We want to find the biaxial strain in the (0001) plane at which GeSb2Te4 (R-3m) has a mean nearest-neighbour distance of 3.0075 Å, within 0.0009 Å. The runs are done with MACE-MPA-0, using MACE. The calculations are limited to a fixed set of settings, namely -1, -0.5, 0, +0.5 and +1 %, and no values in between are available.

At 0 %, the starting point, the result is 2.9984 Å. The value so far is too low. Since stretching a crystal usually moves its atoms apart, the next setting should lie on the side this indicates, and so we take +1 %, which gives 3.0076 Å. This result is within the tolerance, so the search is finished. An interpolation between the runs places exactly 3.0075 Å at roughly +0.989 %.